Among 11 bismuth-doped crystals, we look for one with a substitution energy of 1.02 eV, within 0.10 eV. The substitution energy is calculated for one candidate at a time with LDA in CP2K.

Here is the distance to the site's neighbours for each candidate, as found in earlier calculations.

```
candidate  crystal structure                                                                defect  mean distance to neighbours (Å)
SnO2                I4_1/amd                                            Bi-doped, cell of 30 atoms                            2.176
ZnTe                wurtzite                                            Bi-doped, cell of 36 atoms                            3.002
MoSnS4                 P-6m2                                            Bi-doped, cell of 24 atoms                            2.652
ZnPbS2                  R-3m  Bi-doped, −4.5% biaxial strain in the (0001) plane, cell of 32 atoms                            2.590
MgO2                    Pa-3                                            Bi-doped, cell of 48 atoms                            2.330
Ge2As2Te5              P-3m1                                            Bi-doped, cell of 36 atoms                            3.054
SnSeS                 I4_1md                                            Bi-doped, cell of 24 atoms                            2.784
TiSnSe4                 P2/m                                            Bi-doped, cell of 24 atoms                            2.837
Sn2TeSeS2               P3m1    Bi-doped, −2% biaxial strain in the (0001) plane, cell of 24 atoms                            2.930
MgSnAsP           I2_12_12_1                                            Bi-doped, cell of 32 atoms                            2.721
GeSb2Te4                R-3m                                            Bi-doped, cell of 28 atoms                            3.121
```

The choice of candidates is guided by what earlier results show for bismuth-doped crystals: a larger distance to the site's neighbours usually comes with a lower substitution energy. For Bi-doped Ge2As2Te5, tried first, the substitution energy is 0.28 eV. The last result lies below the target, which calls for a smaller distance to the site's neighbours. The candidate Bi-doped Sn2TeSeS2, at 2.930 Å, yields 0.04 eV. Contrary to what the distance to the site's neighbours suggested, Bi-doped Sn2TeSeS2 takes the result further from the target. The rule of thumb has its limits, and we carry on. To bring the value up toward the target, we take Bi-doped MgSnAsP, with a smaller distance to the site's neighbours of 2.721 Å. Its result is 1.34 eV. Joining the last two results with a straight line points to a distance to the site's neighbours near 2.772 Å. The closest remaining candidate is Bi-doped SnSeS, at 2.784 Å, which yields 0.99 eV. The value now falls within the accepted range around the target, so this is the crystal the search was after.